The task is to find the biaxial strain in the (10-10) plane that brings the mean nearest-neighbour distance of GaN (wurtzite) to 1.950 Å, within 0.001 Å. Each run uses PET-MAD-S 1.6 in UPET 0.3.1. Only the settings 0, +1, +2 and +3 % are available for this search.

A first run at 0 % returns 1.945 Å. The value so far is too low. Since stretching a crystal usually moves its atoms apart, the search moves to +2 %, which gives 1.953 Å. The last two runs, joined by a straight line, point to about +1.2 %. The search takes +1 %, the nearest available, and obtains 1.950 Å. This lies within the tolerance, so the search stops here.

The table that follows collects the runs described above in chronological order.

| strain (%) | mean nearest-neighbour distance (Å) |
|---|---|
| 0 | 1.945 |
| 2 | 1.953 |
| 1 | 1.950 |